Selecting from crystals that contain strontium a crystal of given formation energy

Which of 12 crystals that contain strontium has a formation energy of -2.0836 eV/atom, within 0.1000 eV/atom? Calculations with MACE-MPA-0 in MACE answer this, one candidate at a time.

Earlier calculations provide the volume per atom for every candidate, as collected below.

| candidate | structure | volume per atom (Å³) |
|---|---|---|
| Sr2CuO3 | Immm | 14.9 |
| BaSrZnTeO6 | F-43m | 13.7 |
| SrSnO3 | P6_3mc | 17.3 |
| SrMgO2 | Pnma | 14.3 |
| SrSc2PbO6 | R32 | 13.6 |
| Sr6Si2SO | C2/m | 29.5 |
| SrSi2Ge2 | P-3m1 | 22.9 |
| SrCa3O4 | C2/m | 15.0 |
| BaSrHfPbO6 | P4_2/mmc | 15.3 |
| SrCaHfTiO6 | F-43m | 13.0 |
| BaSrMg4Bi4 | P-3m1 | 33.6 |
| Sr4Te3Se | Pm-3m | 36.4 |

The candidates are chosen with a rule drawn from earlier results for crystals that contain strontium, in which those with a larger volume per atom have mostly shown a higher formation energy.

1. A first calculation, for SrSc2PbO6, gives -2.6727 eV/atom.
2. This is too low, so a crystal with a larger volume per atom comes next: SrSnO3, whose volume per atom is 17.3 Å³. It gives -2.1646 eV/atom.

This is the crystal that was sought, and the search ends here.